The target is a strain normal to the plane of 2.25 % for GaInN2 (P-4m2), with a tolerance of 0.20 %. The setting varied is the biaxial strain in the (110) plane. Each run uses PBEsol in VASP. Calculations are available only at -2, -1, +1 and +2 %.

The first run is at -1 %. It gives 1.20 %. A result that is too low calls for a change of setting. The change is chosen because a crystal that is stretched in a plane usually gets thinner across it. -2 % is taken next. It yields 2.37 %. The target of 2.25 % is reached within the tolerance. The search ends after two runs. The runs interpolate to about -1.90 % for a value of exactly 2.25 %.